Using PBEsol in GPAW 26.7.0, we look for the strain along [001] under uniaxial stress at which NbP (I4_1md) has a density of 6.574 g/cm³, give or take 0.006 g/cm³. The workflow can run calculations only at -2, -1, 0, +1 and +2 %.

Our first setting is +2 %. The result is 6.556 g/cm³. The next run uses +1 %. It was chosen because the value so far is too low and because stretching a crystal usually lowers its density. The result is 6.588 g/cm³. At this point the search has run out of settings to try. The results for +1 % and +2 %, which sit next to each other, lie on either side of 6.574 g/cm³, but both fall outside the tolerance. We report +1 % as the closest, with 6.588 g/cm³, and note that linear interpolation would place the target near +1.4 %.